We seek the pressure that brings the volume per atom of Sr2ZnPdSi6 (Cm) to 19.285 Å³. The tolerance is 0.200 Å³. Calculations use PET-OMat-S in UPET. Calculations are available only at 0, 5, 10, 15 and 20 GPa.

Run one uses 5 GPa and gives 18.120 Å³.

The current result is too low. It is known that pressure lowers the volume per atom. The search therefore moves to 0 GPa, which gives 19.233 Å³.

The target is reached within the tolerance. In total, two runs were made.